At which biaxial strain in the (110) plane does the mean nearest-neighbour distance of InCuSe2 (I-42d) come to 2.4992 Å, within 0.0010 Å? Calculations with HSE06 in VASP 6.6.1 answer this. The data set covers 0, +0.8, +1.6 and +2.4 % and no intermediate settings.

First, at 0 %: 2.4923 Å.

The value so far is too low. Since stretching a crystal usually moves its atoms apart, the next run uses +0.8 %, which gives 2.4991 Å. This is within the tolerance, so the search ends here.